Adjusting the biaxial strain in the (001) plane to set the density of Ta5NbN3 (Cm)

At which biaxial strain in the (001) plane does the density of Ta5NbN3 (Cm) reach 14.559 g/cm³, within 0.030 g/cm³? We answer this with a series of r2SCAN calculations in the unnamed plane-wave code. Runs were possible at -2, -1, 0, +1 and +2 % and at no other settings, which limits the question to these points.

At 0 %, the initial run gives 14.412 g/cm³.

The value so far was too low. Because stretching a crystal usually lowers its density, the next run used -1 %, which gave 14.573 g/cm³.

The result falls within the tolerance, which ends the search after two runs.

Interpolated between the calculated settings, the point giving exactly 14.559 g/cm³ lies at about -0.91 %.